The question addressed was at which biaxial strain in the (001) plane the mean nearest-neighbour distance of GaIn3As2P2 (Cm) attains 2.5227 Å, within 0.0020 Å. It was answered by PET-MAD-S 1.6 calculations performed with UPET. Calculations can be performed only at the following settings: -2, -1, 0, +1 and +2 %.

The first run, at +1 %, gave 2.5136 Å. So far the result is too low. It is known that stretching a crystal usually moves its atoms apart. Accordingly, +2 % is chosen as the next setting, and 2.5234 Å is obtained. The tolerance is met, and the search is concluded with two runs in total.